In this example we search 13 crystals that contain tin for one with a mean nearest-neighbour distance of 2.14 Å, within 0.02 Å. Each candidate's mean nearest-neighbour distance is calculated in turn with rigid-ion Morse in LAMMPS 22 Jul 2025.

Before we start, here is the mean atomic mass of each candidate, which is known in advance.

```
candidate	structure	mean atomic mass (u)
Ti2Sn3O10	Cmmm	40.79
CaSnO3	R3m	41.36
BaSrZrSnO6	P4/mmm	53.09
Si6GeSnO16	C2/m	25.66
BaSrZrSnO6	I4/mmm	53.09
Sr3ZrSn2O9	Cmmm	49.03
BaSnO3	I4/mcm	60.81
BaSrTiSnO6	P4/mmm	48.75
GeSnO4	R-3m	42.56
SnO2	Pccn	50.24
MnSnO3	R32	44.33
Ba4Zr3SnO12	P4/mmm	56.68
GeSnO4	P2/c	42.56
```

In earlier results for crystals that contain tin, the mean atomic mass and the mean nearest-neighbour distance mostly rise together, with a higher mean atomic mass going with a larger mean nearest-neighbour distance. This tells us which candidate to pick. Our first calculation is for Ti2Sn3O10, and it gives 1.98 Å. Too low. Following the rule of thumb, we move to a higher mean atomic mass and try Sr3ZrSn2O9 (49.03 u), which gives 2.20 Å. A linear estimate from the last two results suggests a mean atomic mass of about 46.78 u. Among those left, BaSrTiSnO6 is nearest at 48.75 u. Its result is 2.15 Å. This lies within the tolerance, so we have found our crystal after three runs.